Among 16 films that contain scandium, I look for one whose ionisation energy is 8.2 eV within 0.2 eV. Each candidate gets its own r2SCAN+D3(BJ)-ATM calculation in the unnamed plane-wave code.

The mean nearest-neighbour distance of each candidate is known from earlier calculations and is listed below.

```
candidate        crystal structure                    film  mean nearest-neighbour distance (Å)
Y2ScInN4(010)                 C2/m                   8.4 Å                               2.2180
ScHfTaO6(100)               P4_2nm                   4.8 Å                               1.9121
YScInN3(010)                  Imm2                   4.7 Å                               2.2453
ScAlN2(110)                 P4/mmm                   6.4 Å                               2.0601
YSc2N3(001)                   Cmcm                   9.3 Å                               2.1979
YSc4AlN6(110)                    –  9 Å, Al at the surface                               2.1127
ScInN2(110)                 P4/mmm                  11.5 Å                               2.2383
Sc6TeO12(10-11)                R-3                  11.8 Å                               1.9554
Sc3AlN4(11-20)                R-3m                   7.7 Å                               2.0696
Sc3InN4(110)                P4/mmm                  11.4 Å                               2.2109
YSc4InN6(110)                    –  9 Å, In at the surface                               2.2275
ScIn2Cu3O6(010)               C2/m                  14.8 Å                               1.8948
Sc4InN5(110)                I4/mmm                   6.8 Å                               2.2035
CuScO2(11-20)                 R-3m                   9.6 Å                               1.8697
ScVO4(001)                  I4_1/a                  13.2 Å                               1.7881
LaScO3(001)                   Pnma                  11.3 Å                               2.1226
```

Earlier results for films that contain scandium show that those with a larger mean nearest-neighbour distance mostly have a smaller value of ionisation energy. I use this to choose the next candidate.

My first run is for YSc4AlN6(110), and the result is 4.1 eV.

Too low, so I move to a smaller mean nearest-neighbour distance and pick ScVO4(001) (1.7881 Å). The result is 8.1 eV.

The result lies within the tolerance, so this crystal is the one sought.